Using PBEsol in Quantum ESPRESSO, we look for the biaxial strain in the (0001) plane at which the volume per atom of V2SiS2N2 (P-6m2) equals 11.044 Å³ to within 0.020 Å³. Only the settings -2.4, -1.6, -0.8 and 0 % can be computed, and the search is restricted to these values.

Our starting point is -2.4 %, which gives 10.903 Å³. The result so far is too low, and stretching a crystal usually gives it more volume. On that basis the search continues with -1.6 %, which returns 11.046 Å³. This is within the tolerance, so the search ends here. Interpolation between the runs puts exactly 11.044 Å³ at roughly -1.611 %.